### Screening crystals that contain gallium by band gap

The task: find one of 11 crystals that contain gallium whose band gap is 1.06 eV, within 0.07 eV. We calculate candidates one by one with MS2 in GPAW.

Earlier calculations give the formation energy of each candidate. The table lists them.

```
candidate     structure  formation energy (eV/atom)
GaInSb2            P3m1                      -0.082
Ga4SbAs3          P-43m                      -0.265
ScAl2GaN4          P4mm                      -1.117
AlGaCdTe4           I-4                      -0.422
GaInN2            P-4m2                      -0.146
TaGaPt     half-Heusler                      -0.579
GaP                R-3m                      -0.277
GaP         zinc blende                      -0.410
Ga3As2P            P3m1                      -0.357
GaHF2            P4/mmm                      -1.553
GaAlP2            I-42d                      -0.591
```

For crystals that contain gallium, earlier results link the two properties: when the formation energy is higher, the band gap is mostly smaller. We choose candidates with this in mind.

First we calculate ScAl2GaN4. We get 1.14 eV.

This is too high. So we pick a crystal with a higher formation energy: GaAlP2, with -0.591 eV/atom. It gives 1.98 eV.

The result for GaAlP2 moves away from the target. This goes against the rule of thumb. So the formation energy is not all that counts. The search goes on. We need a lower value, so we move to a higher formation energy. GaInSb2 has -0.082 eV/atom and gives 0.00 eV.

Fit a straight line to the last two results. The target sits at a formation energy of about -0.354 eV/atom. Ga3As2P, with -0.357 eV/atom, is the best match left and yields 1.21 eV.

A straight line through the last two results puts the target at a formation energy of about -0.323 eV/atom. GaP (R-3m) comes nearest among those left, with -0.277 eV/atom. It gives 1.13 eV.

This crystal fits the target of 1.06 eV. We end the search here.